We look for the biaxial strain in the (0001) plane that brings the band gap of MgCl2 (R-3m) to 8.128 eV (tolerance 0.020 eV), calculating with G0W0@PBE in VASP. The crystal structures were relaxed beforehand with PBE+D3(BJ). Keep in mind that runs are restricted to 0, +1, +2 and +3 %.

A first run at +2 % comes out at 7.846 eV. That is too low. One run alone does not tell which way to go, so the next is at 0 %. It gives 8.138 eV. That is within the tolerance, so the search stops here. By interpolation between the runs, the exact target of 8.128 eV would lie at about +0.07 %.